Screening films that contain magnesium by density of states near the Fermi level

The task: among 16 films that contain magnesium, find one with a density of states near the Fermi level of 0.171 states/eV per atom, within 0.030 states/eV per atom. Each candidate is calculated in turn with PBEsol in VASP 6.6.1. The mean nearest-neighbour distance of every candidate is known from earlier calculations. Here they are.

| candidate | crystal structure | film | mean nearest-neighbour distance (Å) |
|---|---|---|---|
| Y3Mg3AlTl2(10-10) | – | 13 Å, Al at the surface | 2.94 |
| MgSb2(010) | P2_1/m | 4.0 Å | 2.78 |
| MgFe2O3(001) | – | 13 Å, Fe at the surface | 2.08 |
| LiMg2(10-10) | P-3m1 | 5.5 Å | 3.01 |
| BaMg2(10-10) | P6_3/mmc | 5.7 Å | 3.26 |
| MgInPtSi(10-10) | – | 7 Å, In at the surface | 2.56 |
| MgAg(110) | CsCl type | 13.9 Å | 2.82 |
| MgBi(11-20) | WC type | 9.1 Å | 3.01 |
| NaMgTl2(001) | – | 8 Å, Mg at the surface | 3.16 |
| MgAg3(100) | I4/mmm | 4.1 Å | 2.82 |
| Mg2ZnCuO4(001) | – | 12 Å, Cu at the surface | 2.05 |
| MgBC(11-20) | P-6m2 | 4.3 Å | 1.83 |
| SrCaMg4(10-10) | P6_3mc | 16.5 Å | 3.27 |
| Mg2PtSi(10-10) | P6_3/mmc | 11.1 Å | 2.56 |
| LuMg(11-20) | – | 10 Å, Lu at the surface | 3.21 |
| Mg2ZnPd(110) | P4/mmm | 4.5 Å | 2.70 |

The choice is guided by earlier results. In films that contain magnesium, a larger mean nearest-neighbour distance mostly comes with a higher density of states near the Fermi level. The first candidate is Y3Mg3AlTl2(10-10). Its density of states near the Fermi level comes out at 0.755 states/eV per atom. That is too high. So a crystal with a smaller mean nearest-neighbour distance comes next: MgFe2O3(001), whose mean nearest-neighbour distance is 2.08 Å. It gives 0.535 states/eV per atom. The value is above the target. Next is MgBC(11-20), with a smaller mean nearest-neighbour distance of 1.83 Å. It gives 0.169 states/eV per atom. It meets the tolerance. This crystal is the answer, found after three runs.